Using the biaxial strain in the (0001) plane to bring the volume per atom of Al2GaAs2P (P3m1) to a chosen value

We used GPAW 26.7.0 with WC to work out which biaxial strain in the (0001) plane gave Al2GaAs2P (P3m1) a volume per atom of 22.58 Å³, allowing 0.07 Å³ either way. Only the settings -1, 0, +1 and +2 % are admissible for the calculations.

Our first try was at 0 %, which came out at 22.12 Å³. Since stretching a crystal usually gives it more volume, and our value was too low, we went to +2 % next. It came out at 22.77 Å³. Going by a straight line through the two latest results, the target sat at roughly +1.4 %. The closest setting on offer was +1 %, which came out at 22.44 Å³. In the end no setting worked. The target of 22.58 Å³ lay between the results for +1 % and +2 %, which were neighbours, but neither result fell within the tolerance. The closer one was +1 %, with 22.44 Å³. A straight line between the two results reached the target at about +1.4 %.